I was looking for one among 10 crystals that contain tellurium with a density of 5.2 g/cm³, to within 0.2 g/cm³. Each candidate was calculated in turn in the unnamed code using LDA.

Here is the mean atomic mass for each candidate, which was known beforehand.

```
candidate	structure	mean atomic mass (u)
InTe	rock salt	121.2
YTe	WC type	108.3
Mg3Te	I4/mmm	50.1
HgTe	rock salt	164.1
AgInTe2	chalcopyrite	119.5
PtTe	NiAs type	161.3
MoTe2	P2_1/m	117.0
GeSb2Te4	I-4m2	118.1
BeTe	zinc blende	68.3
SrTe	rock salt	107.6
```

I relied on a trend seen in earlier results for crystals that contain tellurium: a higher mean atomic mass mostly came with a higher density.

The first candidate was AgInTe2, and its density came out as 6.2 g/cm³.

That was too high, so I took a crystal with a lower mean atomic mass next: YTe, with a mean atomic mass of 108.3 u. It gave 6.5 g/cm³.

The step to YTe led away from the target, against expectation, so the mean atomic mass did not tell the whole story. The search continued. Since the value was too high, I went for SrTe, with a lower mean atomic mass of 107.6 u. It came out at 5.1 g/cm³.

The result was within the tolerance, so the search among the crystals ended here after three runs.